# Which of the crystals that contain germanium has the wanted Debye temperature

Among 11 crystals that contain germanium, I looked for one with a Debye temperature of 336.81 K to within 10.00 K, running MACE-MPA-0 in MACE on one candidate after the other. For each candidate, the volume per atom from earlier calculations is as follows.

<table>
<tr><th>candidate</th><th>structure</th><th>volume per atom (Å³)</th></tr>
<tr><td>Co3PtSi3Ge</td><td>Pm</td><td>12.95</td></tr>
<tr><td>Ti2WGe6</td><td>C222</td><td>15.78</td></tr>
<tr><td>Zr2Ni2SiGe</td><td>Pmn2_1</td><td>15.53</td></tr>
<tr><td>HfTiSiGeO8</td><td>I-4m2</td><td>10.91</td></tr>
<tr><td>Ni2Ru5Si2Ge2</td><td>P3m1</td><td>13.71</td></tr>
<tr><td>Sc10Si3Ge3</td><td>P-62m</td><td>20.04</td></tr>
<tr><td>Co3NiGe2</td><td>Pm</td><td>11.62</td></tr>
<tr><td>Fe8Si7Ge</td><td>R3</td><td>10.98</td></tr>
<tr><td>Ge3Sn5</td><td>P-43m</td><td>30.43</td></tr>
<tr><td>HfGe2SnO8</td><td>Cm</td><td>12.52</td></tr>
<tr><td>SiGe</td><td>R-3m</td><td>21.69</td></tr>
</table>

For crystals that contain germanium, earlier results link a larger volume per atom to a lower Debye temperature in most cases. This is used to pick the next candidate.

First up is Fe8Si7Ge. Its Debye temperature comes out at 630.69 K. To bring the value down, the next candidate has a larger volume per atom: Sc10Si3Ge3 (20.04 Å³). The result is 492.21 K. A straight line through the last two results puts the target at a volume per atom of about 30.21 Å³. Of the remaining candidates, Ge3Sn5 comes closest with 30.43 Å³, and it gives 167.88 K. The result is below the target, so I moved to a crystal with a smaller volume per atom, namely SiGe at 21.69 Å³. It gives 414.06 K. No hit this time. The computed values point to a volume per atom between 21.69 Å³ and 30.43 Å³ for the crystal we are after, and no remaining candidate sits in that range. SiGe came closest with 414.06 K.